Calculations with PBEsol in Quantum ESPRESSO 7.5 are used to identify which of 10 crystals of space group R3 reaches an elastic constant C33 of 183.0 GPa, within 8.0 GPa, by taking the candidates one at a time.

Each candidate's formation energy is available from earlier calculations, and the table that follows sets these values side by side.

```
candidate   formation energy (eV/atom)
Y3AlO6                          −3.428
Co3IrSi4                        −0.670
ScAlGa2O6                       −2.617
Ru4Si3Ge                        −0.597
ScAl5N6                         −1.510
NaLiTaNbO6                      −2.645
MgZnSn2O6                       −1.884
Co3PdSi4                        −0.584
Al5GaN6                         −1.347
B6PN5                           −0.877
```

Since earlier results for crystals of space group R3 show that a higher formation energy mostly goes with a higher elastic constant C33, the formation energy of each candidate serves as a guide in choosing which one to try. The search begins with MgZnSn2O6, which yields 219.6 GPa. Since the value lies above the target, we turn to a crystal with a lower formation energy, namely ScAlGa2O6 with −2.617 eV/atom, and obtain 314.6 GPa. The calculation for ScAlGa2O6 goes against the rule of thumb, since the result moved away from the target. Other factors besides the formation energy matter, but we continue the search. Being above the target, the result points toward a lower formation energy, so we calculate Y3AlO6 (−3.428 eV/atom) and find 179.6 GPa. With that, the search is over, since this crystal matches the target within the tolerance after three runs.